The question was which of 11 crystals that contain aluminium has a minimum direct gap of 1.795 eV, within 0.100 eV. The minimum direct gap was calculated with r2SCAN in the unnamed plane-wave code, for one candidate at a time. For each candidate, the mean atomic mass, which was known beforehand, is given in the following table.

```
candidate   structure  mean atomic mass (u)
AlInO3            R3c                    38
AlGaInSb3      P6_3mc                    96
AlGa4Sb5        I-4m2                    91
Al2GaInP4        Pmm2                    45
Y6AlGaN8         C2/m                    46
ScAl2In3N6       P31m                    44
AlIn4BN6         P3m1                    48
AlInSbAs         Pmm2                    85
SrZrAl2O6      P4/mmm                    33
InAlN2          P-6m2                    42
Al4Bi2O9         Pbam                    45
```

Earlier results for crystals that contain aluminium show that those with a higher mean atomic mass mostly have a smaller minimum direct gap, and this was used to guide the choice of candidates. A value of 1.224 eV was obtained for Y6AlGaN8, the first candidate. Too low a result was obtained, and the next candidate, SrZrAl2O6, was picked for its lower mean atomic mass of 33 u. Its result is 2.741 eV. The last two results, joined by a straight line, reach the target at a mean atomic mass of about 41 u. The candidate nearest to this, InAlN2 (42 u), gave 1.774 eV. This lies within the tolerance, and the search was stopped after three runs, with this crystal as the result.